Goal: a mean nearest-neighbour distance of 2.00 Å, within 0.02 Å, among 9 crystals of space group P4_2/mnm. Method: PBEsol in VASP, applied to one candidate after another.

For each candidate, the mean atomic mass is already known:

```
candidate  mean atomic mass (u)
PdF2                      48.14
KNiPS4                    36.71
LuCo4P2                   67.52
MoO2                      42.65
Ge                        72.63
LiO                       11.47
KO                        27.55
GaN                       41.87
NaO                       19.49
```

Earlier results on crystals of space group P4_2/mnm help here. Where the mean atomic mass is higher, the mean nearest-neighbour distance is mostly larger. The next candidate is chosen on this basis.

Starting with LuCo4P2, we obtain 2.31 Å.

The last result is too high. So the next candidate has a lower mean atomic mass: MoO2, at 42.65 u. It gives 1.99 Å.

So MoO2 is the answer: it gives 1.99 Å. The search used two runs.